The aim is to find, among 10 crystals of three elements, one with a mean nearest-neighbour distance of 2.5667 Å within 0.0300 Å. Candidates are calculated one at a time with r2SCAN in the unnamed code. The following table lists the mean atomic mass of each candidate, which is already known.

\begin{tabular}{lr}
\hline
candidate & mean atomic mass (u) \\
\hline
Zr3Ag3Hg2 (Pmm2) & 124.81 \\
MnCo5Pt2 (I4/mmm) & 92.47 \\
Sc2GaN3 (P4/mmm) & 33.61 \\
MnAl2Re3 (Amm2) & 111.26 \\
CuAg5Sn6 (P-3m1) & 109.60 \\
FeNi6Pt (Cmmm) & 75.39 \\
AlBN2 (Pmc2\_1) & 16.45 \\
Tl2GeTe (I-42d) & 152.25 \\
BaPI (Cc) & 98.40 \\
TiTaSi2 (Pm) & 71.25 \\
\hline
\end{tabular}

Within crystals of three elements, earlier data show that crystals with a higher mean atomic mass mostly also have a larger mean nearest-neighbour distance. This is used to direct the search.

The first candidate is Zr3Ag3Hg2, whose mean nearest-neighbour distance comes out as 2.9110 Å.

The value lies above the target. The next candidate has a lower mean atomic mass: BaPI, at 98.40 u, which gives 2.8489 Å.

As the value is above the target, TiTaSi2 is tried next, having a lower mean atomic mass (71.25 u). It yields 2.5710 Å.

The crystal therefore meets the requirement, and the search stops after three runs.